This entry determines, by calculations with PBEsol in VASP, the strain along [0001] under uniaxial stress that brings the volume per atom of TiCo6SiGe5 (P6mm) to 12.389 Å³ within 0.006 Å³. Only the settings -0.75, 0, +0.75 and +1.5 % may be used for the runs.

A first run at 0 % gives 12.303 Å³. The last value was too low, and stretching a crystal usually gives it more volume. Accordingly, +0.75 % is tried next and yields 12.344 Å³.

The straight line through the two most recent results meets the target at about +1.57 %. The nearest possible setting is +1.5 %, and it gives 12.387 Å³. The result meets the target within the tolerance, and the search stops here, after three runs.

The runs described above are listed below in the order in which they were carried out.

| strain (%) | volume per atom (Å³) |
|---|---|
| 0 | 12.303 |
| 0.75 | 12.344 |
| 1.5 | 12.387 |